The question here is the pressure at which NbN (WC type) attains a volume per atom of 10.57 Å³, within 0.02 Å³, and it is answered by calculations with PET-OMAD-S in UPET. Runs could be performed at 0, 2.5, 5 and 10 GPa and at no other settings.

At 0 GPa, the first run yields 10.67 Å³. Here the value was too high, and pressure lowers the volume per atom. The next setting chosen on that basis was 2.5 GPa, giving 10.58 Å³. The result falls within the tolerance, which concluded the search.